This section finds the thickness of a film with (001) faces that gives Al2O3 (C2/m) a mean nearest-neighbour distance of 1.7578 Å, within 0.0010 Å. All runs used MACE-MPA-0+D3(BJ) as implemented in MACE 0.3.16. Only 5.5, 11, 16.5 and 22 Å are available as settings for the runs.

The run at 16.5 Å gives 1.7784 Å.

Too high. The next run, at 5.5 Å, shows which way to go: it gives 1.7572 Å.

This lies within the tolerance, which ends the search after two runs.